Target: a surface energy of 0.351 J/m², with a tolerance of 0.010 J/m², from a pool of 12 films that contain sulfur. We calculate candidates one by one with PET-OMAD-S in UPET.

The table shows the mean nearest-neighbour distance of every candidate, taken from earlier calculations.

```
candidate           crystal structure    film  mean nearest-neighbour distance (Å)
GeS(11-20)                        R3m   7.5 Å                                2.439
Nb2S5(010)                       Pmmn  22.6 Å                                2.270
Zn2Cd3Se2S3(11-20)                R3m   4.1 Å                                2.357
LiAlS2(11-20)                     R3m   5.7 Å                                2.220
HfTiS4(010)                        Pc  12.4 Å                                2.375
CdSO4(100)                     Pmn2_1  13.0 Å                                1.610
InTlS2(11-20)                P6_3/mmc   9.6 Å                                2.644
Be4CdSe2S3(11-20)                 R3m   5.4 Å                                2.108
Cd5TeSe2S2(100)                  Imm2   6.4 Å                                2.541
KHgS(001)                        C2/m  21.3 Å                                2.810
La2SnS5(100)                     Pbam   7.9 Å                                2.646
MgZn2CdS4(11-20)                  R3m   9.8 Å                                2.328
```

Earlier results for films that contain sulfur show that those with a larger mean nearest-neighbour distance mostly have a lower surface energy. We use this to choose the next candidate.

First up is LiAlS2(11-20), which gives 0.456 J/m².

Since that is too high, we choose HfTiS4(010), with a larger mean nearest-neighbour distance of 2.375 Å, and obtain 0.974 J/m².

The result for HfTiS4(010) moved away from the target, against the rule of thumb, so mean nearest-neighbour distance is not all that counts. We continue. Since that is too high, we choose La2SnS5(100), with a larger mean nearest-neighbour distance of 2.646 Å, and obtain 0.190 J/m².

Drawing a line through the last two points, the target sits near a mean nearest-neighbour distance of 2.590 Å. Cd5TeSe2S2(100) comes closest with 2.541 Å and gives 0.357 J/m².

That is close enough to 0.351 J/m². This crystal is the answer, and the search took four runs.